Finding a chosen minimum direct gap among crystals of three elements

Target: a minimum direct gap of 0.4 eV, within 0.1 eV, for one of 16 crystals of three elements. Calculations are done one at a time with PW91 in GPAW. Structures used here were first relaxed at the PBEsol level. Already available for all candidates is the mean atomic mass:

```
candidate	structure	mean atomic mass (u)
Li2CuI3	P-3m1	76
AlGa3Sb4	Cm	90
Ga2AsP	R3m	61
Zr3Si3N8	C2	34
ZrTiO4	I-4m2	34
GaInO3	R3c	47
HfSnO4	R-3m	60
KMgF3	cubic perovskite	24
YAlSe3	R-3c	71
CsCdCl3	R-3m	70
AlGa4Sb5	I-4	91
Ta3NbO10	P4mm	57
AlGa2Sb3	I-4m2	89
TiTe2O6	P2_1/c	44
Mg4TeS3	P3m1	40
Al2GaP3	I-4m2	36
```

Choice of candidate uses a trend from earlier results: among crystals of three elements, those with a higher mean atomic mass mostly have a smaller minimum direct gap.

First candidate: Li2CuI3, with a minimum direct gap of 1.7 eV. The result is above target. Next comes AlGa4Sb5, whose mean atomic mass is higher at 91 u, and it gives 0.3 eV. This is the crystal that was looked for, so the search stops here.